Dependence of the volume per atom of BN (zinc blende) on pressure

The question addressed here is at which pressure the volume per atom of BN (zinc blende) comes to 5.86 Å³ within 0.01 Å³. Calculations with PBEsol in VASP 6.6.1 provide the answer. Runs can be carried out at 0, 2, 4 and 6 GPa, and at no other setting.

The opening run is made at 2 GPa and gives 5.84 Å³. It is known that pressure lowers the volume per atom. As the result so far is too low, the search moves to 0 GPa, where the value is 5.87 Å³. This is within the tolerance, and the search ends after two runs.